Calculations with PBE in VASP serve to determine the share of Ta replaced by Nb at which TaC (rock salt) reaches a density of 14.23 g/cm³, within 0.30 g/cm³. The accessible settings are limited to 0, 25, 50, 75 and 100 %, and no intermediate values can be run.

A first run at 50 % yields 11.00 g/cm³.

The result lies below the target, but one run cannot tell which way to move. At 100 %, the second run gives 7.74 g/cm³.

Using a straight line through the last two runs, the estimate is about 0 %. The nearest setting, 0 %, yields 14.27 g/cm³.

That result lies within the tolerance, so the search stops here after three runs.